Here is the question. At which biaxial strain in the (001) plane does the volume per atom of MnZnO2 (Pmc2_1) reach 12.9 Å³, within 0.1 Å³? We answer it with optB88-vdW calculations in SIESTA 5.4.2. There are runs at -3, -2, -1 and 0 %. Those are the only settings we can use.

First try: −1 %. That gives 12.7 Å³. Right now we are too low. From physics, stretching a crystal usually gives it more volume. So the next run should use 0 %. That run gives 12.9 Å³. That is close enough to the target. The search took two runs.